Screening crystals that contain tantalum by density

Using MACE-MPA-0 in MACE 0.3.16, we calculate the density of 13 crystals that contain tantalum one after another until one reaches 7.23 g/cm³ within 0.30 g/cm³.

We list the known mean atomic mass of all candidates below.

```
candidate           mean atomic mass (u)
TaNb2CN2 (P-6m2)                    67.8
KLuTaAlO6 (P4mm)                    51.8
Li2ScTaRh4 (R-3m)                   81.4
ZrHf2TaN4 (P3m1)                    85.6
La2TaAlO7 (Cmmm)                    54.3
ZrTa (R-3m)                        136.1
LuYTa2O8 (C2)                       62.8
Ta3Pt (Pm-3n)                      184.5
TaGaO4 (P2/c)                       52.4
HfTaSi2 (R-3m)                     103.9
TaIr2Mo5 (P-4m2)                   130.6
TaRh3 (Cu3Au type)                 122.4
TaNb3N4 (C2/m)                      64.5
```

Earlier results for crystals that contain tantalum show that those with a higher mean atomic mass mostly have a higher density, and this trend guides the choice among the candidates. A first calculation for ZrHf2TaN4 gives 12.37 g/cm³. To bring the value down, we select KLuTaAlO6, whose mean atomic mass of 51.8 u is lower, and obtain 7.27 g/cm³. With this result, the search finds the crystal that matches the target of 7.23 g/cm³.